Among 15 crystals of four elements, a crystal with a Young's modulus within 10 GPa of 101 GPa is sought. Each candidate is calculated in turn with SevenNet-0, using SevenNet 0.13.0. The formation energy of each candidate, known from earlier calculations, is listed below.

```
candidate           formation energy (eV/atom)
PdRu3SiGe3 (Pm)                          -0.41
HfSi2SnO8 (Immm)                         -2.49
ZrTi2NbO8 (Imm2)                         -2.97
Al12Sb2AsP9 (Cm)                         -0.53
HfNbSi2O8 (I-4)                          -2.82
Ti2CdSnO6 (R3)                           -2.29
CdSn2Pb3Te6 (Cmmm)                       -0.37
Al4SbAs2P (P3m1)                         -0.42
Ga4InSb4P (Cm)                           -0.15
CaPt3PbO8 (R3m)                          -1.07
Lu3Si5N9O (Pbcm)                         -1.62
YSc2Al2N5 (C2/m)                         -1.49
ZrHfTi4N6 (C2/m)                         -1.75
Mg3In2GeO8 (Cm)                          -2.11
TaVSi2Ge2 (C2)                           -0.32
```

Since earlier results for crystals of four elements mostly pair a higher formation energy with a lower Young's modulus, the candidates are chosen accordingly.

Starting with ZrTi2NbO8, the result is 201 GPa.

Above the target, the search moves to a higher formation energy and takes Mg3In2GeO8 (-2.11 eV/atom). This gives 138 GPa.

A straight line through the last two results puts the target at a formation energy of about -1.60 eV/atom. Of the remaining candidates, Lu3Si5N9O comes nearest (-1.62 eV/atom) and gives 255 GPa.

Contrary to the rule of thumb, Lu3Si5N9O lies further from the target. The formation energy alone does not decide the result, and the search goes on. Being above the target, this calls for a higher formation energy. Ga4InSb4P, at -0.15 eV/atom, gives 45 GPa.

Joining the last two results by a straight line gives about -0.54 eV/atom as the formation energy for the target. Al12Sb2AsP9, with -0.53 eV/atom, is nearest among those left and gives 83 GPa.

The value is too low, so we turn to CaPt3PbO8, whose formation energy is lower at -1.07 eV/atom. Its result is 103 GPa.

This result lies within the tolerance, so this crystal is the one looked for.